## Search among crystals that contain tin for a given effective electron mass

The question is which of 13 crystals that contain tin has an effective electron mass of 0.363 mₑ, within 0.020 mₑ. The effective electron mass is calculated for one candidate at a time with optB86b-vdW in VASP 6.6.1. The crystal structures had been relaxed with PBEsol before these calculations.

The table below lists the band gap for each candidate, taken from earlier calculations.

| candidate | band gap (eV) |
|---|---|
| TiSnPb2O6 (Amm2) | 2.3 |
| Mg5Sn2O7 (C2/m) | 1.1 |
| SnC (P6_3mc) | 0.9 |
| Si4GeSnO12 (C222) | 3.6 |
| Mg2GeSnN4 (Pc) | 1.8 |
| Mg2SiSnN4 (Pc) | 2.3 |
| Ba2GeSnF12 (C2/m) | 5.4 |
| Mg4SiGeSn2N8 (P1) | 2.1 |
| SiSn3O8 (Pmm2) | 1.4 |
| Ge3Sn3N8 (P-6) | 0.8 |
| SnPb5O8 (P4_22_12) | 1.4 |
| KLaSn2O6 (P4/mmm) | 1.6 |
| Mg2SnS3 (Immm) | 1.0 |

Earlier results for crystals that contain tin show that those with a larger band gap mostly have a larger effective electron mass, and this guides the choice.

For Si4GeSnO12, the first candidate, the effective electron mass comes out as 0.805 mₑ. This is too high, so a crystal with a smaller band gap is next: SnC, with 0.9 eV. It gives 0.091 mₑ. The last two results, joined by a straight line, point to a band gap near 1.9 eV. Next is Mg2GeSnN4, whose band gap of 1.8 eV is closest, and it gives 0.205 mₑ. This is too low, so a crystal with a larger band gap is next: TiSnPb2O6, with 2.3 eV. It gives 0.365 mₑ. Thus the crystal being looked for is found after four runs.